For MgSiO3 (P2_1/c), the biaxial strain in the (010) plane is sought at which the minimum direct gap amounts to 4.793 eV, with a tolerance of 0.010 eV. Calculations with PBEsol in the unnamed plane-wave code serve to find it. The settings open to calculation are restricted to -1.6, -0.8, 0, +0.8 and +1.6 %.

At 0 %, the first run yields 4.678 eV. Because the value is too low and the direction of the required change is not yet known, a second calculation is performed at +0.8 %. The result is 4.620 eV. A straight line drawn through the last two points meets the target at about −1.59 %. The next run is carried out at the nearest available setting, −1.6 %, with the result 4.792 eV. This is within the tolerance, and the search ends.